Question: at which pressure does the lattice parameter b of FeNiPd2 (P2/m) reach 2.663 Å, within 0.001 Å? I answer it with PET-OMat-S calculations in UPET 0.3.1. My calculations are restricted to 0, 4, 8 and 12 GPa, so the answer has to come from those runs.

At 12 GPa the first run gives 2.633 Å. The value so far is too low. Since pressure usually shortens the lattice parameters, I moved to 4 GPa, which gives 2.655 Å. Taking the last two points as a straight line puts the target at roughly 1.1 GPa, so I go to 0 GPa, the nearest setting. It gives 2.663 Å. That is within the tolerance, so I stop here after three runs.